At which strain along [001] under uniaxial stress does the volume per atom of Ti3NiSi4 (Pm) come to 14.258 Å³, within 0.006 Å³? We answered this with PBE calculations in VASP 6.6.1. Only -1.5, -0.75, 0, +0.75 and +1.5 % are available as settings for the runs.

The run at 0 % gives 14.229 Å³.
The current result is too low. Because stretching a crystal usually gives it more volume, the search moved to +0.75 %, which gave 14.260 Å³.
The target was 14.258 Å³, and this result is within the tolerance. The search ended after two runs.
From interpolation between the runs, we estimate that 14.258 Å³ is met exactly at about +0.702 %.